## Selection from crystals that contain sulfur by band gap

This search looked among 11 crystals that contain sulfur for one with a band gap of 2.4 eV, within 0.1 eV, calculating one candidate after another with TASK in GPAW. Relaxation of the structures had been done with r2SCAN+D3(BJ), ahead of the calculations listed here.

The candidates, with their mean atomic mass as already known:

\begin{tabular}{lrr}
\hline
candidate & structure & mean atomic mass (u) \\
\hline
Bi2S3 & Pnnm & 103 \\
Zr2TeSeS2 & Pm & 76 \\
ZrSeS & P2/m & 67 \\
C4S3Cl4 & P-1 & 26 \\
Ga2SeS & Cm & 63 \\
SnS2 & CdI2 type & 61 \\
GeS2 & P4\_2/nmc & 46 \\
H3C4S & P2\_1/c & 10 \\
ZrS2 & CdI2 type & 52 \\
Zr2HfS6 & P-31m & 61 \\
WS2 & P6\_3/mmc & 83 \\
\hline
\end{tabular}

The candidates were ordered using earlier results for crystals that contain sulfur: in those, a higher mean atomic mass mostly meant a smaller band gap.

1. The search began with H3C4S, which gave 3.1 eV.
2. The value was above the target. A higher mean atomic mass was needed, and C4S3Cl4, at 26 u, gave 2.3 eV.

Its result matched 2.4 eV within the tolerance, which made it the crystal looked for.